The goal is to find the biaxial strain in the (100) plane at which the band gap for Mn2P2O7 (C2/m) comes to 1.78 eV, within 0.01 eV. I ran AM05 calculations in SIESTA 5.4.2 at several settings. The calculations can only be done at -1, -0.5, 0, +0.5 and +1 %. Any answer has to come from that set.

The first run, at 0 %, gives 1.75 eV. That falls short of the target. To find the direction, the second run is at -1 %, giving 1.70 eV. Drawing a straight line through the last two results puts the target at roughly +0.60 %. The closest available setting, +0.5 %, gives 1.78 eV. That's within the tolerance, so the search is done.